# The minimum direct gap across crystals that contain boron: locating a target value

Which of 11 crystals that contain boron has a minimum direct gap of 1.921 eV (tolerance 0.200 eV)? Candidates are evaluated sequentially with HSE06@PBE in GPAW. Crystal structures were relaxed beforehand with PBE. The following table lists the known mean atomic mass of each candidate.

| candidate | mean atomic mass (u) |
|---|---|
| AlGa3B2P6 (Cm) | 37.0 |
| AlBN2 (P-4m2) | 16.5 |
| CaPbB4C4 (I422) | 33.9 |
| LaIn2BO6 (R32) | 47.5 |
| AlIn3B2P6 (Cm) | 48.2 |
| CaSnB2O6 (R-3) | 27.6 |
| Y2GaBN4 (Cm) | 39.3 |
| SrLi8MgB4O12 (P2/m) | 15.5 |
| NaBe2BO3F2 (R32) | 15.3 |
| LaGa3B4O12 (R32) | 29.2 |
| Al3GaB2P6 (Cm) | 29.8 |

Candidates are ordered using a trend found earlier for crystals that contain boron, in which a higher mean atomic mass mostly goes with a smaller minimum direct gap.

Initial candidate: CaSnB2O6, with 5.892 eV. The next candidate, LaIn2BO6, has a higher mean atomic mass of 47.5 u, chosen because the last result was too high. Its result is 2.729 eV. Since the result is too high, the next candidate has a higher mean atomic mass. AlIn3B2P6, with 48.2 u, gives 1.261 eV. Over three runs, the search yields no match. A mean atomic mass between 47.5 u and 48.2 u is indicated for the sought crystal by the data obtained and by the search rule. Among the untried candidates, none lies within these bounds. AlIn3B2P6 gives the closest result, 1.261 eV.